### Locating the pressure at which BaAgBi (P6_3/mmc) reaches a target mean nearest-neighbour distance

Search over pressure for BaAgBi (P6_3/mmc). Goal: mean nearest-neighbour distance 3.127 Å ± 0.001 Å. Each run uses optB86b-vdW in VASP 6.6.1. Runs are available only at 0, 0.5, 1 and 1.5 GPa.

First run, at 0 GPa: 3.138 Å. Pressure usually brings the atoms closer together. With the value too high, the next run uses 1 GPa and gives 3.117 Å. A straight line through the last two runs reaches the target at about 0.52 GPa. The nearest available setting, 0.5 GPa, gives 3.127 Å. This meets the target of 3.127 Å within tolerance, so no further runs are needed.